### Maximum zone-centre phonon frequency without LO shift screening across crystals of three elements

Question: which of 13 crystals of three elements has a maximum zone-centre phonon frequency without LO shift of 383.55 cm⁻¹, within 20.00 cm⁻¹? The maximum zone-centre phonon frequency without LO shift is calculated with MACE-MPA-0 in MACE, one candidate at a time. Values of the volume per atom from earlier calculations are given for each candidate in the table below.

```
candidate     structure  volume per atom (Å³)
HfTi3O8            Immm                11.181
ScTiO3              R3c                11.232
Sr4LiMg            I422                43.213
CoPdPt             P3m1                14.340
AlCuAg2            P3m1                15.955
GaRu2P             P2_1                13.752
TaW5Mo2              Pm                16.219
Ca2Zn5O7            R3m                13.978
CoCuSi2          Pmn2_1                12.455
W4MoN5            P-6m2                 9.862
La3AlO6              Cm                14.867
VRuSi      half-Heusler                15.913
ZnCuN      half-Heusler                11.333
```

For crystals of three elements, earlier results indicate that the maximum zone-centre phonon frequency without LO shift is mostly lower when the volume per atom is larger. This is used to select candidates. The first candidate is W4MoN5. Its maximum zone-centre phonon frequency without LO shift comes out as 581.57 cm⁻¹. Above target, so the next choice is TaW5Mo2, with a larger volume per atom of 16.219 Å³. It yields 234.17 cm⁻¹. The straight line through the two latest results reaches the target near a volume per atom of 13.486 Å³. The nearest candidate left is GaRu2P, at 13.752 Å³, which gives 373.26 cm⁻¹. This is within the tolerance of the target, so this crystal is the one sought.